### Matching a target band gap within crystals of space group R3m

We ask which of 10 crystals of space group R3m has a band gap of 7.92 eV, within 0.03 eV, and calculate the band gap one candidate at a time with HSEsol in VASP 6.6.1. The crystal structures stem from an earlier PBE+D3(BJ) relaxation.

The following table lists the mean atomic mass, known beforehand for every candidate.

```
candidate  mean atomic mass (u)
BiSbTeSe2                   123
MoSe2                        85
Bi3SbSe6                    122
Bi3SbS6                      94
ScSbTeSe2                    90
ScSbTe2Se                   100
SiPbCS                       70
Bi3SbTe6                    151
NaBiAsBr                     97
H6CNF                         6
```

The choice follows a trend in earlier results for crystals of space group R3m: a higher mean atomic mass usually comes with a smaller band gap. The first candidate is ScSbTeSe2, and its band gap comes out as 0.73 eV. The value falls short, so we move to H6CNF, with a lower mean atomic mass of 6 u. It returns 7.92 eV. With this result the search finds its crystal and stops after two runs.